Question: which of 8 crystals that contain lead has a minimum direct gap of 3.2 eV, within 0.1 eV? The minimum direct gap is calculated with GLLB-SC in GPAW, one candidate at a time. The calculations use structures relaxed beforehand with PBEsol. Known mean atomic mass for each candidate:

\begin{tabular}{lr}
\hline
candidate & mean atomic mass (u) \\
\hline
ZrSnPb2O6 (Pmm2) & 72.03 \\
Mg2Pb2SeS3 (P3m1) & 79.77 \\
ZnPbSe2 (P3m1) & 107.63 \\
BePb4SeS4 (Cm) & 104.50 \\
ZrPbSeO2 (P4/mmm) & 81.88 \\
PbTiO3 (Amm2) & 60.61 \\
HgPbSe2 (P3m1) & 141.43 \\
CdPbSe2 (P3m1) & 119.39 \\
\hline
\end{tabular}

For crystals that contain lead, earlier results indicate that the minimum direct gap is mostly smaller where the mean atomic mass is higher. The search uses this to decide which candidate to try.

First candidate: CdPbSe2, with 2.6 eV. Too low. Next is a crystal with a lower mean atomic mass, ZnPbSe2 at 107.63 u. Result: 2.1 eV. The result for ZnPbSe2 moved away from the target, against the rule of thumb. So the mean atomic mass is not all that counts. The search goes on. Since the value is too low, we pick Mg2Pb2SeS3, whose mean atomic mass is lower at 79.77 u. The calculation gives 3.2 eV. This is the crystal searched for. The search ends.